Which of 13 crystals of space group Pmm2 has a minimum direct gap of 2.34 eV, within 0.10 eV? The minimum direct gap is calculated for one candidate at a time with r2SCAN in the unnamed plane-wave code. From earlier calculations, the candidates have the following formation energies.

| candidate | formation energy (eV/atom) |
|---|---|
| AlGa3SbP3 | −0.428 |
| Sr2VInS6 | −1.373 |
| MgZn5S6 | −1.102 |
| Zn3CdS4 | −0.942 |
| ZrHfTi2O8 | −3.422 |
| BeCdSeS | −0.848 |
| BaSrHf2O6 | −3.635 |
| Ba2TiSnO6 | −2.936 |
| MgTi2PbO6 | −2.774 |
| HfTi2Pb3O9 | −2.611 |
| Al2SbAs | −0.415 |
| GaIn5AsP5 | −0.383 |
| Ca2TaBiO6 | −2.571 |

In earlier results for crystals of space group Pmm2, those with a higher formation energy mostly showed a smaller minimum direct gap. Candidates are chosen with this in mind.

For AlGa3SbP3, the first candidate, the minimum direct gap comes out as 1.09 eV.

Too low, so the search turns to a lower formation energy, choosing Sr2VInS6 (−1.373 eV/atom), which gives 0.68 eV.

Sr2VInS6 moves the result away from the target, so more than formation energy matters. Since the value is too low, ZrHfTi2O8 follows, with its lower formation energy of −3.422 eV/atom. The result is 2.70 eV.

A straight line through the last two results puts the target at a formation energy of about −3.057 eV/atom. Of those left, Ba2TiSnO6 comes nearest (−2.936 eV/atom) and gives 3.15 eV.

The value for Ba2TiSnO6 runs against the expected trend, and formation energy alone does not determine the outcome. To lower the result, Ca2TaBiO6, with a higher formation energy of −2.571 eV/atom, is calculated next: 2.37 eV.

The search ends here, as this crystal fulfils the requirement.